## Candidate search by density across crystals of space group R-3m

Target: a density of 10.3 g/cm³, within 0.6 g/cm³, among 11 crystals of space group R-3m. Each candidate is calculated in turn with PBEsol in VASP 6.6.1.

The mean atomic mass of every candidate is already known and is listed below.

| candidate | mean atomic mass (u) |
|---|---|
| PtIr | 194 |
| Sn | 119 |
| Mo | 96 |
| Na2Cl | 27 |
| Sb2Se3 | 96 |
| CoPd | 83 |
| NiAu | 128 |
| Ca | 40 |
| TaN | 97 |
| InSb3 | 120 |
| TlBiSe2 | 143 |

Within crystals of space group R-3m, the mean atomic mass and the density have tended to rise together: those with a higher mean atomic mass mostly have a higher density. This informs the choice.

1. TaN was calculated first and gives 15.5 g/cm³.
2. With the result too high, the search moves to Ca, whose mean atomic mass is 40 u, a lower value. It yields 1.2 g/cm³.
3. Linear estimate from the last two results: a mean atomic mass of about 76 u. The closest candidate left is CoPd, at 83 u, which yields 10.8 g/cm³.

The crystal meets the requirement, so no further candidates are checked. Total: three runs.